**Biaxial strain in the (0001) plane as a means of setting the band gap of Mg2TiGeO6 (R3)**

The aim is to identify the biaxial strain in the (0001) plane for which Mg2TiGeO6 (R3) exhibits a band gap of 3.20 eV within 0.01 eV. The calculations employ PBE as implemented in CP2K. The crystal structures were relaxed beforehand with PBEsol. The available runs are restricted to settings of 0, +0.5, +1 and +1.5 %.

At 0 %, the first result is 3.26 eV.

A result that is too high at the outermost setting leaves only one direction open. The subsequent run therefore used +1 %, for which the value was 3.20 eV. This value lies within the tolerance, and the search therefore ends after two runs.